Determination of the biaxial strain in the (010) plane at which LaYCuO4 (Aem2) attains a specified mean nearest-neighbour distance

The question considered is which biaxial strain in the (010) plane brings the mean nearest-neighbour distance of LaYCuO4 (Aem2) to 2.1033 Å, with a tolerance of 0.0020 Å. It is answered by MACE-MPA-0 calculations in MACE. Calculations are available only at the following settings: -2.4, -1.2, 0, +1.2 and +2.4 %.

At +1.2 %, the initial calculation yields 2.1115 Å. As stretching a crystal usually moves its atoms apart, and the value obtained so far was too high, the search continued with −1.2 %. The result was 2.0942 Å. On a straight line through the last two results, the target lies at approximately +0.1 %. At 0 %, the closest available setting, the value is 2.1028 Å. The result is close enough to 2.1033 Å, so no further runs are needed. The search took three runs.